We want the strain along [001] under uniaxial stress at which Ba2GeO4 (I4/mmm) has a band gap of 4.250 eV, give or take 0.006 eV, and find it with HSE06 in the unnamed plane-wave code. Only the settings -1, 0, +1 and +2 % are available for runs.

The first run, at 0 %, gives 4.207 eV. That is too low, and a single run does not show which way to go, so a second run is made at -1 %. It gives 4.246 eV. That is within the tolerance, and the search is complete.